## On the biaxial strain in the (100) plane at which MgZnO2 (I-42d) attains a set volume per atom

Sought: the biaxial strain in the (100) plane at which the volume per atom of MgZnO2 (I-42d) reaches 12.195 Å³, within 0.005 Å³. This is answered by calculations with PBE+D3 in SIESTA 5.4.2. No settings other than -1, -0.5, 0, +0.5 and +1 % are available for runs.

The first run is made at +1 %. Result: 12.243 Å³.
So far the result is too high. It is known that stretching a crystal usually gives it more volume. The next setting was therefore 0 %, which gave 12.192 Å³.
This is within the tolerance of the target, and the search ends.